Searching over the pressure for a wanted density of Ba2TiTaO6 (Fm-3m)

Here we search for the pressure that gives Ba2TiTaO6 (Fm-3m) a density of 7.65 g/cm³, to within 0.01 g/cm³. The calculations are done with r2SCAN, using VASP 6.6.1. The settings available to us are limited to 0, 1.5, 3 and 4.5 GPa, so the search has to stay within these values.

Our first calculation is at 0 GPa, and the result is 7.47 g/cm³. The value so far is too low. We know that pressure raises the density, so the next setting should lie on the side this points to. We try 1.5 GPa, which gives 7.53 g/cm³.

The last two runs define a straight line, and that line reaches the target near 4.5 GPa. The closest setting on offer is 4.5 GPa. It gives 7.65 g/cm³. Because this is within the tolerance, the search is finished after three runs.